**Picking a candidate from crystals that contain cobalt by shear modulus**

Which of these 13 crystals that contain cobalt has a shear modulus of 78 GPa, to within 2 GPa? We find out by calculating candidates one after another with PET-OMat-S in UPET.

The volume per atom for each candidate is already known from earlier calculations:

```
candidate,volume per atom (Å³)
Ti2AlCo (P4/mmm),14.7
Mn3CoNiPd (P4mm),13.0
Fe4CoNi5Ru2 (I4mm),11.7
Li2CdCo6Si3 (Cmmm),11.7
MnCo2Ni2 (R-3m),10.8
Al6CoNiRu (Imm2),15.8
Co4Ni3Cu5 (Pmm2),11.2
Nb2GaCoS2 (Pm),15.6
CoGe2 (I4/mcm),14.2
MnCoNi2 (P3m1),10.8
Co2SnPb3 (Fmm2),20.8
CoPtB2 (P2_1/m),9.4
Fe6CoPt (R-3m),12.3
```

Within crystals that contain cobalt, the shear modulus is mostly lower when the volume per atom is larger, based on earlier results. We lean on that here.

Starting with Fe4CoNi5Ru2, we get a shear modulus of 90 GPa. Too high. Next is CoGe2, whose volume per atom is larger at 14.2 Å³, and it gives 66 GPa. From the last two runs, a linear estimate suggests a volume per atom near 12.9 Å³. Mn3CoNiPd is closest among the rest at 13.0 Å³, and it comes out at 54 GPa. The result for Mn3CoNiPd moved away from the target, against the rule of thumb, so volume per atom is clearly not the whole story. We carry on. We fell short, so the next pick has a smaller volume per atom. That is Fe6CoPt, with 12.3 Å³, giving 80 GPa. This crystal fits the requirement, which wraps up the search after four runs.